At which biaxial strain in the (010) plane the strain normal to the plane of TaNb2W3C5 (Cm) reaches -0.71 %, within 0.10 %, is determined below by a series of r2SCAN calculations in GPAW. The available runs are restricted to the settings -2, -1, +1 and +2 %.

The first run, at -1 %, gives 0.70 %.

As the current value is too high and a crystal that is stretched in a plane usually gets thinner across it, the search moves to +2 %. The result there is -1.32 %.

The last two results, joined by a straight line, reach the target at roughly +1.1 %. At +1 %, the nearest available setting, the result is -0.68 %.

At +1 % the result is -0.68 %, which meets the target of -0.71 %. The search took three runs.